For MoSeS (P-6m2), which strain along [1-100] under uniaxial stress brings the minimum direct gap to 0.866 eV? We accept a result within 0.006 eV. Calculations are done with LDA+SOC, using GPAW. Before these calculations, the structures had been relaxed with PBE+D3(BJ). Only -2.4, -1.6, -0.8 and 0 % can be used as settings.

Starting at 0 % gives 0.787 eV.

As the first run was made at an end of the range and fell short, there is just one direction left to explore. Trying −1.6 % gives 0.870 eV. The tolerance is met, and no further run is needed.